Here is how I looked for the strain along [010] under uniaxial stress that brings the mean nearest-neighbour distance of WP2 (C2/m) to 2.410 Å, within 0.001 Å. All runs used PET-OMat-S in UPET. The setup allows runs at -1.6, -0.8, 0, +0.8 and +1.6 %, but not at any other setting.

At 0 %, the first result was 2.404 Å. With the current value too low, and given that stretching a crystal usually moves its atoms apart, the sensible next step was +1.6 %. It produced 2.410 Å. Since that falls inside the tolerance, no further runs were needed. In total it took two runs.